We search 11 crystals that contain gallium for a net spin moment per atom of 1.04 μB, allowing a deviation of 0.05 μB. The calculations, one candidate at a time, use PBE+U in VASP 6.6.1.

Earlier calculations already give the volume per atom for each candidate, as listed in the following table.

\begin{tabular}{lrr}
\hline
candidate & structure & volume per atom (Å³) \\
\hline
Ga2CoO4 & spinel & 10.82 \\
Eu2Y3GaCo5 & Cmcm & 20.83 \\
NbMnGaO5 & C2/c & 12.82 \\
Na2GaNiF7 & Imma & 12.85 \\
GaCd2NiO5 & Ima2 & 12.22 \\
Gd3Ga8Au2Hg & Immm & 20.09 \\
GaFeF5 & Cmcm & 13.30 \\
Li2Gd2Ga8Fe & I4/mmm & 18.12 \\
Ba2VGa3O8 & P2\_1 & 16.63 \\
EuGa2Fe9 & I4\_1/amd & 14.05 \\
Ca2GaCoO5 & Ima2 & 12.41 \\
\hline
\end{tabular}

We can guide the search with a trend seen in earlier results for crystals that contain gallium: where the volume per atom is larger, the net spin moment per atom is mostly larger as well. We begin the search with Na2GaNiF7, obtaining a net spin moment per atom of 0.00 μB. That falls short of the target, so we move to Li2Gd2Ga8Fe, which has a larger volume per atom of 18.12 Å³. The calculation gives 0.99 μB. With this result the search is over, because this crystal is the one being sought.